This page records a search for the pressure that brings the lattice parameter a of ScAlO3 (R3c) to 5.0274 Å (tolerance 0.0030 Å), using PET-OMAD-S as implemented in UPET 0.3.1. Only the following settings can be computed: 0, 2.5, 5 and 7.5 GPa.

A first calculation at 0 GPa gives a value of 5.0647 Å. So far the value is too high. It is known that pressure usually shortens the lattice parameters. The search therefore continues with 5 GPa, and the result is 5.0353 Å. Fitting a straight line to the two most recent points suggests about 6.3 GPa. The closest setting that can be used is 7.5 GPa, where the result is 5.0223 Å. The results for 5 GPa and 7.5 GPa, which are neighbours among the available settings, lie on opposite sides of 5.0274 Å, and neither is within the tolerance. The closest result is that of 7.5 GPa, namely 5.0223 Å. Drawing a straight line between the two results, the target is met at about 6.5 GPa.